Matching a wanted volume per atom within crystals that contain lithium

Among 11 crystals that contain lithium, we look for a volume per atom of 12.47 Å³ within 0.50 Å³, calculating one candidate after another with PBEsol in SIESTA. The following table gives the known mean atomic mass for all candidates.

```
candidate         structure  mean atomic mass (u)
LiNbO3                  R3c                 29.57
Na2LiSc3N3Cl3            Cm                 28.01
LiInSn         half-Heusler                 80.16
Li2MgPb             Heusler                 61.35
Li5ZrAs2N            P4/mmm                 32.20
LiZr2AlO6            P4/mmm                 31.24
Li4GaIn2Bi             R-3m                 67.01
Li4Mg4Bi3As           P-43m                 68.90
LiSbTe2                R-3m                 95.97
Li4InAg3S4            P-43m                 49.54
LiZnP          half-Heusler                 34.43
```

In earlier results for crystals that contain lithium, the mean atomic mass and the volume per atom mostly rose together, with a higher mean atomic mass matching a larger volume per atom. This informs which candidate comes next. Starting with LiSbTe2, we obtain 27.92 Å³. Since the value is above the target, we turn to LiNbO3, with a lower mean atomic mass of 29.57 u. It returns 10.59 Å³. A straight line through the last two results puts the target at a mean atomic mass of about 36.77 u. Of the remaining candidates, LiZnP comes nearest (34.43 u), and it gives 15.41 Å³. To bring the value down, the next candidate has a lower mean atomic mass. This is LiZr2AlO6 at 31.24 u, giving 13.07 Å³. The search ends without a match. From the results so far and the rule that guided the search, the wanted crystal should have a mean atomic mass between 29.57 u and 31.24 u, but none of the untried candidates lies in that range. The closest result was that of LiZr2AlO6, at 13.07 Å³.